We search 13 films that contain silicon for one whose electron affinity equals 3.155 eV within 0.090 eV. Each candidate requires a calculation with HSE06, carried out in VASP 6.6.1. All structures were first relaxed with PBE, and the calculations were then performed on them. Values of the band gap from earlier calculations are available for all candidates and are listed below.

```
candidate,crystal structure,film,band gap (eV)
Si3SnC4(11-20),P3m1,8.1 Å,0.948
MgSiO3(11-20),R3c,9.8 Å,5.051
Mg6SiGeSn(100),Imm2,4.6 Å,0.941
SiGe3Sn2(010),Cm,"8.5 Å, H-capped",1.633
MgSiN2(010),Pna2_1,13.0 Å,4.209
Si7S12O2(110),–,"14 Å, O at the surface",4.313
Si2PbC3(100),Imm2,6.5 Å,1.025
SiSn(100),Pmm2,"6.4 Å, H-capped",2.032
Si3GeSn2(100),Imm2,"8.3 Å, H-capped",1.418
Mg2Si(110),–,"11 Å, Mg at the surface",0.698
ZnSiN2(010),Pna2_1,9.5 Å,3.787
K2SiF6(110),–,"12 Å, F at the surface",8.733
SiS2(110),I-42d,13.4 Å,3.524
```

Among films that contain silicon, a larger band gap has mostly been found together with a smaller electron affinity in earlier results. The search makes use of this. The first candidate is K2SiF6(110), and its electron affinity comes out as 1.287 eV. The value is below the target, which points to a smaller band gap. Accordingly, MgSiN2(010) (band gap 4.209 eV) is calculated and gives 2.144 eV. Since the value lies below the target, SiGe3Sn2(010) follows, with its smaller band gap of 1.633 eV. It yields 3.370 eV. A linear estimate from the last two results suggests a band gap of about 2.085 eV. The closest remaining candidate is SiSn(100), at 2.032 eV, which yields 3.066 eV. The result falls within the tolerance, and the search among the crystals stops here after four runs.